Find the strain along [001] under uniaxial stress at which AgCl (rock salt) has a volume per atom of 22.019 Å³, within 0.006 Å³. The runs use PBE in VASP. Runs are possible only at -1.6, -0.8, 0, +0.8 and +1.6 %.

We begin at +0.8 % and obtain 22.053 Å³.

The value is too high. We know that stretching a crystal usually gives it more volume, so 0 % is the setting to try, and it yields 22.018 Å³.

This matches 22.019 Å³ within the tolerance, which ends the search.